The goal is an electron affinity of 4.60 eV, within 0.03 eV, found among 12 sheets that contain tellurium. The electron affinity of each candidate is calculated in turn with HSE06@PBE in GPAW. The structures come from an earlier relaxation with PBE+D3(BJ). Here is the band gap of each candidate, from earlier calculations.

```
candidate                                  form  band gap (eV)
BiSbTeSe2                          single layer            1.4
CaAsTe3                            single layer            1.4
As2Te3                                 4 layers            0.7
GaTe                    turned 180°, Te over Te            1.7
Bi2SbAsTe5Se                       single layer            0.9
BiSbTe3        turned 180°, Te over a deeper Te            0.8
InTe                    turned 180°, Te over In            1.5
In2Te5                                 2 layers            1.4
Bi4Sb2Te9                          single layer            1.3
InBi2SbTe3Se3                          2 layers            0.7
Hf3TeSe5                           single layer            1.1
Bi2TeSe2                               2 layers            1.2
```

The choice is guided by earlier results for sheets that contain tellurium. There, crystals with a larger band gap mostly had a smaller electron affinity.

Candidate one is BiSbTeSe2, which gives 4.43 eV. The last result sits below the target. Next comes Bi2TeSe2, with its smaller band gap of 1.2 eV, and it gives 4.58 eV. This is the crystal we were looking for, so the search stops here.